# Finding the share of Y replaced by Sr at which YN (rock salt) reaches a given lattice parameter a

The task is to find the share of Y replaced by Sr for which the lattice parameter a of YN (rock salt) equals 4.896 Å, allowing 0.002 Å. Runs are done with r2SCAN in the unnamed plane-wave code. Only 0, 3.7, 6.25 and 12.5 % can be run, and nothing else is available.

At 3.7 % the result is 4.910 Å. The value is too high, but a single run gives no direction. Tried 6.25 % next and got 4.919 Å. Reversed direction after a step the wrong way. The run at 0 % gives 4.896 Å. Inside the tolerance, so search finished. Total: three runs.